### A numerical search through crystals that contain silicon for a wanted minimum direct gap

Which of 15 crystals that contain silicon has a minimum direct gap of 7.65 eV, within 0.20 eV? I calculate the minimum direct gap candidate by candidate with PBE0@PBE in GPAW 26.7.0. The geometries had been relaxed with PBEsol before I ran these calculations.

I use the known mean atomic mass of each candidate, given in this table:

```json
[
  {"candidate": "SiPbC2 (R3m)", "mean atomic mass (u)": 65},
  {"candidate": "MgSiSb2 (I-42d)", "mean atomic mass (u)": 74},
  {"candidate": "Si2GeN4 (Cc)", "mean atomic mass (u)": 26},
  {"candidate": "SiC (Imm2)", "mean atomic mass (u)": 20},
  {"candidate": "Rb2SiF6 (Fm-3m)", "mean atomic mass (u)": 35},
  {"candidate": "SrAlSiH (P3m1)", "mean atomic mass (u)": 36},
  {"candidate": "SiGe3C4 (P-43m)", "mean atomic mass (u)": 37},
  {"candidate": "HfSi2GeO8 (P3m1)", "mean atomic mass (u)": 36},
  {"candidate": "Li4SiO4 (P-1)", "mean atomic mass (u)": 13},
  {"candidate": "SiC5N8 (I-4)", "mean atomic mass (u)": 14},
  {"candidate": "SiGeO4 (P6_3mc)", "mean atomic mass (u)": 27},
  {"candidate": "SnSiO4 (P6_3mc)", "mean atomic mass (u)": 35},
  {"candidate": "Zr2SiGeO8 (I-4)", "mean atomic mass (u)": 34},
  {"candidate": "Hf5SiN8 (I-4)", "mean atomic mass (u)": 74},
  {"candidate": "ZrSi2O6 (C222)", "mean atomic mass (u)": 27}
]
```

Among crystals that contain silicon, a higher mean atomic mass has mostly gone with a smaller minimum direct gap in earlier results. I let this guide my choice.

Run 1: SiPbC2, with a minimum direct gap of 2.28 eV. Too low. The next candidate has a lower mean atomic mass: Si2GeN4 (26 u). The result is 5.82 eV. The last value is too low. I continue with Li4SiO4, whose mean atomic mass of 13 u is lower, and get 7.66 eV. This is the crystal sought. The search is complete.